## Tuning the density of Ti3Al2Mo3C4 (P-3m1) through the pressure

To find the pressure at which Ti3Al2Mo3C4 (P-3m1) attains a density of 5.949 g/cm³, within 0.020 g/cm³, we performed a series of PBEsol calculations with CP2K. Since runs are possible only at 0, 4, 8 and 12 GPa, the answer is restricted to these values.

We began at 12 GPa, where the calculation yields 6.279 g/cm³. It is known that pressure raises the density. As the current result was too high, this pointed to 8 GPa as the next setting, and the run there gave 6.175 g/cm³. Drawing a straight line through the last two points suggests that the target is reached at roughly -0.7 GPa. At the nearest available setting, 0 GPa, the calculation yields 5.948 g/cm³. This value lies within the tolerance, so the search was complete after three runs.